# Finding the biaxial strain in the (0001) plane that sets the density of Zr2W2C3 (R3m)

We seek the biaxial strain in the (0001) plane that brings the density of Zr2W2C3 (R3m) to 10.893 g/cm³. The tolerance is 0.010 g/cm³. Calculations use PET-OMat-S in UPET. Calculations are available only at -0.5, 0, +0.5 and +1 %.

Run one uses 0 % and gives 10.833 g/cm³. Because stretching a crystal usually lowers its density, a result that is too low points to −0.5 %. That setting gives 10.896 g/cm³. The target is reached within the tolerance. In total, two runs were made.